## Search for a given effective hole mass in crystals that contain arsenic

One candidate at a time, r2SCAN+D3(BJ) runs in GPAW look for a crystal among 10 crystals that contain arsenic with an effective hole mass of 0.21 mₑ, within 0.01 mₑ. Before these calculations, the crystal structures had been relaxed with PBEsol. The table lists the minimum direct gap of each candidate, as known from earlier calculations.

<table>
<tr><th>candidate</th><th>minimum direct gap (eV)</th></tr>
<tr><td>Al4GaAs5 (Imm2)</td><td>1.861</td></tr>
<tr><td>AlBAsN (R3m)</td><td>1.030</td></tr>
<tr><td>CaBe2As2 (P-3m1)</td><td>1.753</td></tr>
<tr><td>AlGa3Sb2As2 (Pmm2)</td><td>0.535</td></tr>
<tr><td>AlGaInAs3 (P3m1)</td><td>0.654</td></tr>
<tr><td>Ga6SbAs3P2 (Cm)</td><td>0.727</td></tr>
<tr><td>Ga3AsP2 (Imm2)</td><td>1.948</td></tr>
<tr><td>Al3SbAs2 (I-4m2)</td><td>1.623</td></tr>
<tr><td>Al2InAs3 (I-4m2)</td><td>1.608</td></tr>
<tr><td>Al3AsP2 (P3m1)</td><td>2.905</td></tr>
</table>

Earlier results for crystals that contain arsenic show that a larger minimum direct gap mostly goes with a larger effective hole mass, which guides the choice. First candidate: AlGa3Sb2As2, with an effective hole mass of 0.11 mₑ. To go up, the next choice is Al2InAs3, whose minimum direct gap of 1.608 eV is larger. It gives 0.21 mₑ. This crystal is the one the search was looking for.